For WMoS4 (single layer), the strain along the line at right angles to a shortest lattice vector under uniaxial stress is sought at which the minimum direct gap equals 1.68 eV within a tolerance of 0.01 eV. The calculations use PBE in GPAW. Structural relaxation preceded the calculations and was carried out with r2SCAN. At settings other than -2, -1, 0, +1 and +2 %, no runs could be done.

Starting at 0 %, one obtains 1.72 eV.

As the value is too high and its dependence on the setting is not yet known, a second calculation is performed at -1 %. It yields 1.75 eV.

A straight line fitted through the two latest points meets the target near +1.3 %. The closest setting available, +1 %, yields 1.68 eV.

This lies within the tolerance, and the search ends after three runs.